I wanted the biaxial strain in the (001) plane at which Sr2TiRuO6 (I4/m) has a mean nearest-neighbour distance of 2.091 Å, to within 0.002 Å. To find it, I ran PBE in Quantum ESPRESSO. I have -1.2, 0, +1.2 and +2.4 % to choose from when setting up runs, and nothing in between.

First run: 0 %, result 2.105 Å.

The result so far is too high. Since stretching a crystal usually moves its atoms apart, I moved to −1.2 %, which gives 2.091 Å.

This lies within the tolerance, which ends the search after two runs.